# A target formation energy: choosing among crystals that contain potassium

Here the search runs over crystals, not settings: 13 crystals that contain potassium, each calculated in turn with PBE in VASP, until one has a formation energy of −0.397 eV/atom within 0.070 eV/atom. Each candidate's mean nearest-neighbour distance is known from earlier calculations and is shown below.

| candidate | mean nearest-neighbour distance (Å) |
|---|---|
| RbKHfCl6 (F-43m) | 2.723 |
| Rb3KNiHgO4 (Amm2) | 2.242 |
| K2HgSnBr6 (P4/mmm) | 3.041 |
| K3NaLi4S4 (P-43m) | 2.843 |
| KZn4BiO3 (P-6m2) | 2.169 |
| K6AsP (P-6m2) | 3.360 |
| K2Si2Sn2O7 (P-3m1) | 1.921 |
| K5LiS3 (P-62m) | 2.832 |
| K2AuP (Cmcm) | 2.865 |
| K6IBrO2 (P4/mmm) | 2.877 |
| KLaMgTeO6 (F-43m) | 2.125 |
| K2CO3 (C2/c) | 1.796 |
| K4SbP2 (Cmcm) | 3.045 |

Among crystals that contain potassium, a larger mean nearest-neighbour distance mostly goes with a higher formation energy, according to earlier results. This helps us choose.

First comes K2CO3: −1.801 eV/atom. The result is below the target, so we move to a larger mean nearest-neighbour distance. The crystal K3NaLi4S4, at 2.843 Å, gives −0.990 eV/atom. This lies below the target. A crystal with a larger mean nearest-neighbour distance comes next, namely K6AsP (3.360 Å), and the result is −0.276 eV/atom. That is too high, so the next crystal should have a smaller mean nearest-neighbour distance: K4SbP2, with 3.045 Å. It gives −0.359 eV/atom. This is the crystal we were looking for.